### Which thickness of a film with (110) faces gives CdSe (zinc blende) the desired minimum direct gap

We ask at which thickness of a film with (110) faces the minimum direct gap of CdSe (zinc blende) reaches 1.21 eV, within 0.02 eV. PBE+D3(BJ) calculations in VASP answer this. We used structures relaxed with PBE. Calculations are available only at 6.6, 8.8, 11 and 13.2 Å.

The search begins at 8.8 Å, with a result of 1.35 eV. The result is too high. To find the direction, we run at 11 Å and obtain 1.20 eV. It matches the target of 1.21 eV within the tolerance. No further runs are needed.